### Controlling the mean nearest-neighbour distance of MgO (rock salt) by biaxial strain in the (110) plane

Calculations with PBEsol in VASP serve to find the biaxial strain in the (110) plane that brings the mean nearest-neighbour distance of MgO (rock salt) to 2.1101 Å, to within 0.0010 Å. Calculations are available only at -0.8, 0, +0.8 and +1.6 %, so the answer must be chosen from these settings.

A first calculation at 0 % yields 2.1049 Å. Because stretching a crystal usually moves its atoms apart, a value that is too low calls for a move to +1.6 %. That setting gives 2.1153 Å. A straight line through the two latest results gives about +0.80 % for the target. The nearest available setting, +0.8 %, yields 2.1100 Å. The result is within the tolerance, which ends the search after three runs.